Which of 11 crystals that contain gallium has an effective hole mass of 0.752 mₑ, within 0.060 mₑ, was determined by calculating the effective hole mass of the candidates one by one with PBE in CP2K.

Below, the minimum direct gap known from earlier calculations is tabulated for each of the candidates.

```
candidate      structure  minimum direct gap (eV)
NbGaPb2O6           Amm2                    2.265
YScGaN3             Imm2                    1.623
AlGa4P5            I-4m2                    1.649
GaBP2               P3m1                    0.932
Al3GaO6               Cm                    3.096
AlGa3In4N8           P-4                    0.501
AlGa2InO6          P-3m1                    1.903
Sc2AlGaO6             R3                    4.482
ScGaInN3            P3m1                    1.463
Al2GaIn3As3P3         Cm                    0.729
AlGa2InS6             R3                    0.891
```

Among crystals that contain gallium, a larger minimum direct gap has been found in earlier results to go mostly with a larger effective hole mass, and the selection was guided accordingly.

Initially, YScGaN3 was calculated, and its effective hole mass was found to be 0.549 mₑ.

A crystal with a larger minimum direct gap was required, since the result was too low. For NbGaPb2O6, with 2.265 eV, the calculation yielded 0.572 mₑ.

The value being below the target, the next candidate was Al3GaO6, which has a larger minimum direct gap (3.096 eV). It gave 0.742 mₑ.

This crystal matches the target of 0.752 mₑ within the tolerance and was accordingly taken as the result of the search.